I tried to determine the biaxial strain in the (0001) plane at which HfTi4N5 (R-3m) reaches a density of 7.70 g/cm³, allowing a deviation of 0.02 g/cm³. All runs were done with PBEsol in VASP. The settings available to me were -2, -1, 0, +1 and +2 %, and no others.

For a starting point I chose 0 %. This gave 7.51 g/cm³. The value so far was too low. Since stretching a crystal usually lowers its density, I moved to −1 %, which gave 7.60 g/cm³. Using the last two runs for a linear estimate, I expected the target at roughly −2.1 %. At −2 %, the closest setting I had, the result was 7.69 g/cm³. Because this result is within the tolerance of the target, I did not need any further runs.